This search goes through 8 sheets that contain molybdenum to find one with a minimum direct gap of 1.78 eV within 0.05 eV. The calculations use vdW-DF-cx in SIESTA 5.4.2, one crystal at a time. The table below gives the mean nearest-neighbour distance of the candidates, as obtained in earlier calculations.

\begin{tabular}{lrr}
\hline
candidate & form & mean nearest-neighbour distance (Å) \\
\hline
MoO3 & 2 layers & 1.78 \\
MoTeS & single layer & 2.54 \\
WMoTe2S2 & single layer & 2.53 \\
MoS2 & turned 180°, S over S & 2.41 \\
MoTeSe & 4 layers & 2.62 \\
WMoS4 & single layer & 2.41 \\
MoTe2 & 2 layers & 2.74 \\
ZrMo2O8 & single layer & 1.80 \\
\hline
\end{tabular}

For sheets that contain molybdenum, previous results indicate that the minimum direct gap is mostly smaller where the mean nearest-neighbour distance is larger. This trend is used to choose candidates. For MoTeS, the first crystal calculated, the result is 1.47 eV. This is too low, so a crystal with a smaller mean nearest-neighbour distance is next: MoS2, whose mean nearest-neighbour distance is 2.41 Å. It gives 1.80 eV. The search is complete after two runs, with this crystal as the result.